# Finding the biaxial strain in the (100) plane that gives ZrHfO4 (Pc) a chosen band gap

Our task is to find the biaxial strain in the (100) plane at which ZrHfO4 (Pc) has a band gap of 3.70 eV, within 0.01 eV. Calculations with LDA, run in VASP 6.6.1, will answer it. The choice is restricted to -2, -1, 0, +1 and +2 %, since these are the only settings at which a run can be made.

The search opens with a run at 0 %, which gives 3.73 eV.
Too high, then. One point says nothing about direction, so we add a run at -1 % and obtain 3.79 eV.
The last step went the wrong way, so we turn to +1 %, on the other side. This gives 3.70 eV.
This meets the tolerance, and no further runs are needed.